# Adjusting the pressure to give Ga2In4As5P (P3m1) a chosen band gap

Here I looked for the pressure that gives Ga2In4As5P (P3m1) a band gap of 0.56 eV, allowing a deviation of 0.02 eV. All runs used r2SCAN in VASP. The crystal structures themselves had been relaxed beforehand with a different method, PBEsol. One thing to be aware of is that the setting cannot be varied freely. Runs are possible at 0, 1.5, 3 and 4.5 GPa and at no other values.

At 0 GPa, the starting point, the result is 0.21 eV.
Starting at an extreme setting has a useful consequence here: the value was too low, so every remaining candidate lies on the same side. The next run used 1.5 GPa and returned 0.33 eV.
If the value changed linearly, the target would be reached near 4.4 GPa. So the next run is at 4.5 GPa, the nearest setting available, giving 0.56 eV.
That is close enough: 4.5 GPa gives 0.56 eV, and the target of 0.56 eV is met after three runs.